## Searching among films that contain aluminium for a crystal with a prescribed ionisation energy

We search 10 films that contain aluminium for a crystal with an ionisation energy of 5.68 eV, accepting deviations up to 0.04 eV. Each candidate is calculated separately with PBEsol in GPAW. The following table lists the mean nearest-neighbour distance of each candidate, as known from earlier calculations.

| candidate | crystal structure | film | mean nearest-neighbour distance (Å) |
|---|---|---|---|
| AlAs(11-20) | wurtzite | 16.0 Å | 2.44 |
| AlN(10-10) | wurtzite | 16.2 Å | 1.86 |
| AlFeF5(100) | Immm | 9.0 Å | 1.82 |
| AlGaSe3(010) | Cm | 5.7 Å | 2.38 |
| Al2InSbAs2(100) | Imm2 | 6.3 Å | 2.53 |
| AlGa3Sb4(11-20) | P3m1 | 10.8 Å | 2.63 |
| AlNO4(001) | P2_1 | 7.9 Å | 1.39 |
| Al4GaSb5(100) | Imm2 | 8.7 Å | 2.65 |
| Al2O3(0001) | R-3c | 4.3 Å | 1.75 |
| Al2AsP(010) | Pmc2_1 | 20.4 Å | 2.39 |

Among films that contain aluminium, a larger mean nearest-neighbour distance has in earlier results mostly gone together with a lower ionisation energy. The search uses this to decide which candidate to try.

As the first candidate we take AlGa3Sb4(11-20). Its ionisation energy comes out at 4.80 eV.

This is too low, so the next candidate should have a smaller mean nearest-neighbour distance. We choose AlGaSe3(010), whose mean nearest-neighbour distance is 2.38 Å, and obtain 5.37 eV.

To raise the value toward the target, a crystal with a smaller mean nearest-neighbour distance is chosen next: AlN(10-10), at 1.86 Å, which gives 5.73 eV.

In total, three runs were carried out, and the search ends without locating the wanted crystal. From the trend in the results and the guiding rule, its mean nearest-neighbour distance ought to lie between 1.86 Å and 2.38 Å, but the remaining candidates all fall outside this window. The nearest value found belongs to AlN(10-10) and amounts to 5.73 eV.